We want the biaxial strain in the (0001) plane that brings the mean nearest-neighbour distance of GaInTeSe (R3m) to 2.663 Å, allowing 0.002 Å either way. Calculations with RPBE+D3 in GPAW 26.7.0 settle this. We can only run the calculation at -2.4, -1.2, 0, +1.2 and +2.4 %.

At 0 %, the first run gives 2.656 Å. So far the result is too low. We know that stretching a crystal usually moves its atoms apart, and that points the search toward +2.4 %. The run with +2.4 % gave 2.673 Å. The linear estimate from the last two runs is about +1.0 %. The nearest setting we can use is +1.2 %, and it gives 2.664 Å. That is inside the tolerance for a target of 2.663 Å, so we stop after three runs.